Here the task is to find which biaxial strain in the (0001) plane gives TaN (NiAs type) a density of 16.17 g/cm³, within 0.06 g/cm³, and r2SCAN calculations in VASP 6.6.1 do the work. We're limited here, because the only settings available for a run are -4.5, -3, -1.5 and 0 %.

First we try 0 %. That gives 14.99 g/cm³. What we have so far is too low. Physics helps here: stretching a crystal usually lowers its density. Following that, the next setting is −3 %, and it gives 15.76 g/cm³. The linear estimate from the last two runs is about −4.6 %. We take −4.5 %, as close as we can get, which gives 16.17 g/cm³. This lands close enough to 16.17 g/cm³, so we are done after three runs.